### Finding the share of Ge replaced by Sn at which SiGe (Pm) reaches a target volume per atom

I looked for the share of Ge replaced by Sn that brings the volume per atom of SiGe (Pm) to 23.9 Å³, within 0.3 Å³, using PET-OMAD-S in UPET 0.3.1 and trying one setting after another. I should add that I can only run the calculations at 0, 25, 50, 75 and 100 % and at nothing in between.

My starting point was 0 %, and the result there was 21.2 Å³.

With the first run at the very end of the range and its value too low, there was just one direction left to go. 50 % came next and gave 23.9 Å³.

Since this lies within the tolerance, the search was complete after two runs.